# Search over pressure for a set mean nearest-neighbour distance of Sr2Tl2PN (Pmmm)

The question is which pressure brings the mean nearest-neighbour distance of Sr2Tl2PN (Pmmm) to 2.550 Å, within 0.002 Å. Calculations with PBEsol in VASP 6.6.1 answer it. The set of possible settings is limited to 0, 0.5, 1 and 2 GPa.

First setting: 0 GPa. Result: 2.570 Å.

So far the result is too high. Since pressure usually brings the atoms closer together, the next setting is 0.5 GPa. It gave 2.560 Å.

A straight line through the last two results points to roughly 1.00 GPa. The next run uses 1 GPa, the nearest setting. It yields 2.550 Å.

At 1 GPa, the result is 2.550 Å. This meets the target of 2.550 Å. The search took three runs.

Run log, in order of execution:

| pressure (GPa) | mean nearest-neighbour distance (Å) |
|---|---|
| 0 | 2.570 |
| 0.5 | 2.560 |
| 1 | 2.550 |